### Screening crystals that contain tungsten by formation energy

The question now is which of 14 crystals that contain tungsten has a formation energy of 0.362 eV/atom, to within 0.040 eV/atom. I calculate the formation energy with MACE-MPA-0 in MACE 0.3.16, one candidate at a time. The table below lists the volume per atom of every candidate, taken from earlier calculations.

| candidate | volume per atom (Å³) |
|---|---|
| TaAl10W (P312) | 15.38 |
| Ta2WSi6 (C222) | 14.06 |
| GaIn2W2C (Amm2) | 17.92 |
| Pt2W (Immm) | 15.45 |
| HfW (P4/mmm) | 18.82 |
| NbW7 (Im-3m) | 16.26 |
| MnCo4W3P4 (Pm) | 11.76 |
| Nb2WMo (Pmm2) | 16.91 |
| NbWMo2Ge8 (Pmmm) | 15.81 |
| TaReWAsP2 (Cm) | 14.94 |
| Zr3NbWMoN6 (Cm) | 11.56 |
| Ta6WGe7 (C2/m) | 17.75 |
| HfWN (Cmmm) | 14.03 |
| ReWMo2As4P4 (P1) | 15.69 |

Earlier results for crystals that contain tungsten show that those with a larger volume per atom mostly have a higher formation energy. I use this to guide my choice.

1. My first choice is ReWMo2As4P4, with a result of -0.251 eV/atom.
2. Too low, then. I move to HfW, whose volume per atom is larger at 18.82 Å³, and get 0.353 eV/atom.

This is close enough to the target of 0.362 eV/atom, so I stop here with this crystal after two runs.